### Finding a crystal with a chosen volume per atom among crystals that contain tin

Goal: a volume per atom of 15.882 Å³, within 0.800 Å³, among 13 crystals that contain tin. Method: PBEsol in GPAW, applied to one candidate after another.

Each candidate's mean atomic mass is known in advance, as follows:

```
candidate	mean atomic mass (u)
CuAuPdSn (P3m1)	121.41
SnC3 (Imm2)	38.69
Si5Sn3 (Cmm2)	62.07
InAu9Sn2 (P-6m2)	177.08
TiSnS4 (I-4m2)	49.14
CuAgAu2Sn4 (P2/m)	130.02
Rb4PtSnBr12 (P-3m1)	89.69
Sn3PbTe4 (Pm-3m)	134.22
Si2Ge3SnN8 (Pm)	36.06
Ge5Sn2C5 (Pm)	55.05
Si5Ge6Sn (Cm)	57.91
SiSn2C (P3m1)	69.38
ZrHfSn2O6 (Fm-3m)	60.31
```

The trend holds within crystals that contain tin. Earlier results link a higher mean atomic mass to a larger volume per atom in most cases. So the mean atomic mass guides the choice.

1. First candidate: Sn3PbTe4, with a volume per atom of 31.370 Å³.
2. We are above the target. We pick a crystal with a lower mean atomic mass. That is Si2Ge3SnN8, with 36.06 u, and it gives 12.477 Å³.
3. Drawing a straight line through the last two results gives about 53.75 u for the mean atomic mass. Of those left, Ge5Sn2C5 (55.05 u) is nearest: 15.656 Å³.

The target was 15.882 Å³. This crystal meets it, so the search stops here.